# Looking through crystals that contain vanadium for a given density of states near the Fermi level

Among 10 crystals that contain vanadium, I searched for one with a density of states near the Fermi level of 1.1 states/eV per atom, within 0.1 states/eV per atom. The calculations used LDA in VASP 6.6.1, one candidate per run. The structures were not relaxed with the method used here. That step was done with PBEsol. Each candidate's mean atomic mass is already available. I list them below.

```
candidate         structure  mean atomic mass (u)
VFe               CsCl type                 53.39
V4Ru4N                 Imm2                 69.12
TaV2C2             P6_3/mmc                 61.37
VCo2Sn              Heusler                 71.88
Ti2VSi3                Amm2                 38.49
Nb3VN4                 R-3m                 48.21
HfV4N5                 Immm                 45.23
CaVO3      cubic perovskite                 27.80
NbVS4                  Cmmm                 45.35
BaVSb2               I4/mmm                107.95
```

The choice was guided by earlier results for crystals that contain vanadium. In those, a higher mean atomic mass mostly came with a higher density of states near the Fermi level.

I started with Nb3VN4, which gives 0.6 states/eV per atom. The result is below the target. I moved to a crystal with a higher mean atomic mass, VCo2Sn with 71.88 u. It comes out at 1.6 states/eV per atom. The last two results, on a straight line, reach the target at a mean atomic mass near 60.05 u. Among the candidates left, TaV2C2 is nearest with 61.37 u. It comes out at 0.8 states/eV per atom. Joining the last two results with a straight line, the target falls at a mean atomic mass of about 65.31 u. Of the remaining crystals, V4Ru4N is closest, at 69.12 u. It gives 0.9 states/eV per atom. I stopped the search after four runs without a match. We were aiming for 1.1 states/eV per atom. The results and the search rule put the wanted mean atomic mass between 69.12 u and 71.88 u. No candidate left untried has a mean atomic mass in that window. The closest was V4Ru4N, with 0.9 states/eV per atom.